Setting the density of ZrHfTi2Te8 (P2/m) by varying the strain along [100] under uniaxial stress

Sought: the strain along [100] under uniaxial stress that brings the density of ZrHfTi2Te8 (P2/m) to 6.849 g/cm³, within 0.004 g/cm³. Each run uses rev-vdW-DF2 in Quantum ESPRESSO 7.5. Only the settings -2.25, -1.5, -0.75 and 0 % are available for calculation, and no values in between can be run.

The first run, at 0 %, gives 6.796 g/cm³. It is known that stretching a crystal usually lowers its density. Because the current value is too low, the next run used -1.5 % and obtained 6.851 g/cm³. This is within the tolerance. The search is complete after two runs. Exactly 6.849 g/cm³ would fall near -1.445 %, interpolated from the runs.